Aim: find which of 12 lead-doped crystals reaches a change in volume per atom of 3.19 %, give or take 0.20 %. Method SevenNet-0, program SevenNet, one crystal at a time. Table of distance to the site's neighbours for the candidates, taken from earlier calculations:

```
candidate,crystal structure,defect,mean distance to neighbours (Å)
TiAlO3,R-3,"Pb-doped, cell of 40 atoms",2.41
LaYAl2O6,Imm2,"Pb-doped, cell of 40 atoms",2.17
TiNbInC,P-6m2,"Pb-doped, cell of 32 atoms",3.13
AlIn5As2P4,Cm,"Pb-doped, cell of 36 atoms",2.74
GeSn,wurtzite,"Pb-doped, cell of 36 atoms",2.81
MoSiGe,I4mm,"Pb-doped, cell of 27 atoms",2.76
Mg,hcp,"Pb-doped, cell of 36 atoms",3.24
GaInCu2O4,P-3m1,"Pb-doped, cell of 32 atoms",2.37
AlInSbAs,P3m1,"Pb-doped, cell of 36 atoms",2.89
Ga2InAs2P,P3m1,"Pb-doped, cell of 24 atoms",2.72
Ga4SbAs3,P3m1,"Pb-doped, cell of 32 atoms",2.79
AlFe2O4,spinel,"Pb-doped, cell of 28 atoms",2.25
```

Among lead-doped crystals, a larger distance to the site's neighbours has mostly gone with a smaller change in volume per atom in earlier results, so I let the distance to the site's neighbours guide my choice.

I begin with Pb-doped AlInSbAs and get 1.19 %. Too low. I switch to a smaller distance to the site's neighbours, choosing Pb-doped Ga2InAs2P at 2.72 Å: 1.95 %. A straight line through the last two results puts the target at a distance to the site's neighbours of about 2.44 Å. Of the candidates left, Pb-doped TiAlO3 is nearest (2.41 Å), and it gives 3.12 %. That is the one. I stop here.